## Selection of films with (10-10) faces by surface energy

Which of 11 films with (10-10) faces has a surface energy of 2.0 J/m², within 0.1 J/m²? The surface energy is calculated for one candidate at a time with PBE in VASP 6.6.1. From earlier calculations, the candidates have the following mean nearest-neighbour distances.

```
candidate           crystal structure    film  mean nearest-neighbour distance (Å)
LiC6(10-10)                    P6/mmm   3.7 Å                                1.474
SiPb(10-10)                  wurtzite   3.8 Å                                2.684
HgTe(10-10)                    P3_121   9.6 Å                                2.749
HfTiC2(10-10)                    R-3m   5.5 Å                                2.045
NiAgSn2(10-10)                  P-3m1  14.3 Å                                2.626
Al6Co2CuIr3(10-10)              P-3m1   7.3 Å                                2.477
Pb3Te2Se(10-10)                 P-3m1  15.8 Å                                3.051
YAlNi(10-10)                    P-62m  12.1 Å                                2.645
Al2Si(10-10)                CdI2 type   7.4 Å                                2.683
HfTi2N3(10-10)                  P-3m1  10.7 Å                                2.061
WC(10-10)                   NiAs type  12.6 Å                                2.173
```

For films with (10-10) faces, earlier results indicate that the surface energy mostly falls as the mean nearest-neighbour distance rises: a larger mean nearest-neighbour distance usually means a lower surface energy. This informs the selection. The first candidate, HfTi2N3(10-10), gives a surface energy of 2.5 J/m². Too high, so the search turns to a larger mean nearest-neighbour distance, choosing WC(10-10) (2.173 Å), which gives 2.5 J/m². To lower the result, Al6Co2CuIr3(10-10), with a larger mean nearest-neighbour distance of 2.477 Å, is calculated next: 2.0 J/m². This meets the target of 2.0 J/m² within the tolerance, so the crystal is the one looked for.